Question: which of 11 crystals that contain tin reaches a minimum direct gap of 1.695 eV, within 0.030 eV? I answer it one calculation at a time, with LDA in CP2K. Structural relaxation was done separately, with rev-vdW-DF2. I already have the mean atomic mass for each candidate. It is listed here:

```json
[
  {"candidate": "Mg2GeSnO4", "structure": "Cm", "mean atomic mass (u)": 38.0},
  {"candidate": "CdSn3O4", "structure": "P4mm", "mean atomic mass (u)": 66.6},
  {"candidate": "MgSn5O6", "structure": "P4mm", "mean atomic mass (u)": 59.5},
  {"candidate": "MgSn2O3", "structure": "P4/nmm", "mean atomic mass (u)": 51.6},
  {"candidate": "MgZnSn2O4", "structure": "P4mm", "mean atomic mass (u)": 48.9},
  {"candidate": "GeSnO2", "structure": "Cm", "mean atomic mass (u)": 55.8},
  {"candidate": "GeSnSe2", "structure": "Pmc2_1", "mean atomic mass (u)": 87.3},
  {"candidate": "MgSnO2", "structure": "Aem2", "mean atomic mass (u)": 43.8},
  {"candidate": "CdSnO2", "structure": "Aem2", "mean atomic mass (u)": 65.8},
  {"candidate": "ZnSnO2", "structure": "P4mm", "mean atomic mass (u)": 54.0},
  {"candidate": "MgSn3O4", "structure": "I4mm", "mean atomic mass (u)": 55.6}
]
```

My choice follows earlier results for crystals that contain tin, in which the minimum direct gap is mostly smaller where the mean atomic mass is higher. Starting with MgSn5O6: 1.494 eV. That is below the target. Next is MgSn2O3, with a lower mean atomic mass of 51.6 u. Result: 1.477 eV. The rule of thumb fails for MgSn2O3: its result moved away from the target. The mean atomic mass alone is not enough. I continue. To raise the result, we selected a crystal with a lower mean atomic mass: MgSnO2, at 43.8 u. Its calculation yields 1.690 eV. That matches 1.695 eV, so the search ends here.